To find a density of states near the Fermi level of 0.87 states/eV per atom, within 0.02 states/eV per atom, among 14 crystals that contain tantalum, I ran PBE calculations in FLEUR for one candidate after another. These values refer to structures relaxed beforehand with PBEsol. Below, the candidates are listed with their mean atomic mass, known in advance.

\begin{tabular}{lrr}
\hline
candidate & structure & mean atomic mass (u) \\
\hline
ZrTaSiGe & Pm & 93.2 \\
Ta2WN3 & P-6m2 & 98.0 \\
TaCoRhRu & Pmmm & 111.0 \\
Zr2HfTaN4 & P-6m2 & 74.7 \\
TaAlSe2O2 & Cmmm & 66.3 \\
HfTa3C4 & Pm-3m & 96.2 \\
Ta2F & Fmmm & 127.0 \\
TaGe & rock salt & 126.8 \\
Ti2Ta2NbRu5 & P4/mmm & 105.6 \\
Ta4W3 & R-3m & 182.2 \\
Ti3Ta2 & P3m1 & 101.1 \\
HfTa3Si4 & Pm & 104.2 \\
TaV2CN2 & P3m1 & 53.8 \\
ZrTi2TaSi4 & Pmm2 & 60.0 \\
\hline
\end{tabular}

For crystals that contain tantalum, previous results indicate that the mean atomic mass and the density of states near the Fermi level tend to rise together: where the mean atomic mass is higher, the density of states near the Fermi level is mostly higher as well. This informs the order of candidates.

Starting with ZrTaSiGe, the result is 0.47 states/eV per atom. Too low, so TaGe was next, as its mean atomic mass of 126.8 u is higher. The result was 0.60 states/eV per atom. The value is too low. Moving to a higher mean atomic mass, the next candidate was Ta4W3, with 182.2 u, and it gave 0.87 states/eV per atom. The result agrees with 0.87 states/eV per atom, which identifies this crystal as the one sought.